A screen of crystals of three elements for a chosen heat capacity at 300 K

Using PET-OMAD-S in UPET, we calculate the heat capacity at 300 K of 12 crystals of three elements one by one until a value of 23.70 J/(K·mol of atoms), within 0.30 J/(K·mol of atoms), is found. The table below lists the known mean atomic mass of every candidate.

```
candidate                 mean atomic mass (u)
LiGa2Ru (Heusler)                           62
SiGeO4 (I-4)                                27
SrHBr (P4/nmm)                              56
KZnF3 (cubic perovskite)                    32
LiYSe2 (R-3m)                               63
CaRu2Ge2 (I4/mmm)                           77
LiGa2Ir (Heusler)                           85
PbSnS2 (R-3m)                               98
WTeS (F-43m)                               114
Al2HgS4 (I-4)                               55
Sc4Ag3Rh (Im-3m)                            76
AlBN2 (Cm)                                  16
```

In crystals of three elements, as earlier results show, those with a higher mean atomic mass mostly also have a higher heat capacity at 300 K. The search is directed accordingly.

The first candidate is SiGeO4, with a heat capacity at 300 K of 16.51 J/(K·mol of atoms).

This is too low, so a crystal with a higher mean atomic mass comes next: CaRu2Ge2, whose mean atomic mass is 77 u. It gives 23.59 J/(K·mol of atoms).

The search thus ends with this crystal, which meets the target within the tolerance.